Which value of the biaxial strain in the (10-10) plane gives Cd (hcp) the required strain normal to the plane

We want the biaxial strain in the (10-10) plane that brings the strain normal to the plane of Cd (hcp) to -0.4 %, with a tolerance of 0.1 %. To find it, we run calculations with PBEsol in VASP at several settings. For this exercise, a calculation can be done at -1.5, -0.75, +0.75 and +1.5 %, but not in between or beyond these values.

Run one is at -0.75 % and yields 0.4 %. The current value is too high, and a crystal that is stretched in a plane usually gets thinner across it. Both together point to +1.5 % as the next setting. Running it gives -0.8 %. A linear estimate from the last two runs puts the target at roughly +0.75 %. The nearest setting we can use is +0.75 %, which gives -0.4 %. This is within the tolerance, so the search ends here.

The table below lists every run described above, in the order in which it was made.

| strain (%) | normal strain (%) |
|---|---|
| -0.75 | 0.4 |
| 1.5 | -0.8 |
| 0.75 | -0.4 |